Among 10 crystals of space group P4/mmm that contain platinum, which one reaches a net spin moment per atom of 1.034 μB within 0.090 μB? r2SCAN calculations in the unnamed code test one candidate at a time. Earlier calculations give the mean nearest-neighbour distance of each candidate:

| candidate | mean nearest-neighbour distance (Å) |
|---|---|
| MnFe4Co2Pt | 2.5010 |
| NiPt | 2.6193 |
| FeNi2Pt | 2.5878 |
| MgTiPt2 | 2.7441 |
| Mn2Fe4CoPt | 2.5067 |
| Fe5Ni4Pt | 2.5137 |
| Al6Co3PtRu2 | 2.5076 |
| MnCo2Ni2CuPt2 | 2.5221 |
| Fe5Co4Pt | 2.4776 |
| MnNi6Pt | 2.5260 |

For crystals of space group P4/mmm that contain platinum, earlier results link a larger mean nearest-neighbour distance to a smaller net spin moment per atom in most cases. The choice of the next candidate follows this trend.

The calculation for MnCo2Ni2CuPt2 comes first and yields 1.160 μB.

The value is too high. With a larger mean nearest-neighbour distance of 2.5260 Å, MnNi6Pt is next and gives 1.088 μB.

The result lies within the tolerance, so this crystal is the one sought. The search took two runs.